Our question concerns TiO2 (I4_1/amd): what thickness of a film with (101) faces brings its surface energy to 0.818 J/m², give or take 0.007 J/m²? To find out, we run r2SCAN+D3(BJ)-ATM calculations in the unnamed plane-wave code. Keep in mind that runs are available only at 3.5, 7, 10.5 and 14 Å, so the answer has to be one of these values.

Our first run is at 3.5 Å, and it comes out at 0.679 J/m².
Run one took an extreme setting and fell short. Settings on one side are all that is left. Trying 7 Å gives 0.744 J/m².
The last step went in the right direction but not far enough, so we go on to 10.5 Å, which gives 0.796 J/m².
The result improved but did not reach the target, so we continue to 14 Å, where the calculation gives 0.817 J/m².
The result is within the accepted tolerance, so we can stop.